The aim is to find, among 9 crystals that contain carbon, one whose refractive index at 589 nm with excitons is 1.93 within 0.01. Candidates are done one at a time, with HSE06+BSE in VASP. The structures were relaxed with rVV10 before these calculations.

The candidates and their known mean atomic mass are as follows:

| candidate | structure | mean atomic mass (u) |
|---|---|---|
| H3CF | P2_1/c | 7 |
| H4CSN2 | P2_12_12 | 10 |
| H4CN2O | P2_12_12 | 8 |
| H3CBr | P2_1/c | 19 |
| H3CI | P2_1/c | 28 |
| GeH9C3I | P2_1/m | 17 |
| PbH9C3I | P2_1/m | 27 |
| SnH9C3I | P2_1/m | 21 |
| H3CCl | P2_1/c | 10 |

Earlier results on crystals that contain carbon give a trend. Where the mean atomic mass is higher, the refractive index at 589 nm with excitons is mostly higher. The choice of candidate follows it. The first calculation, for GeH9C3I, gives 1.85. This is below the target. A candidate with a higher mean atomic mass is needed, and H3CBr (19 u) is chosen. It gives 1.78. The result for H3CBr moved away from the target, against the rule of thumb. So the mean atomic mass is not all that counts. The search goes on. As the value is too low, the search moved to a higher mean atomic mass, taking PbH9C3I (27 u). The outcome was 2.30. A straight line through the last two results reaches the target at a mean atomic mass near 21 u. The closest candidate still left is SnH9C3I (21 u), which gives 1.93. Its value meets the target of 1.93. This is the crystal that was looked for.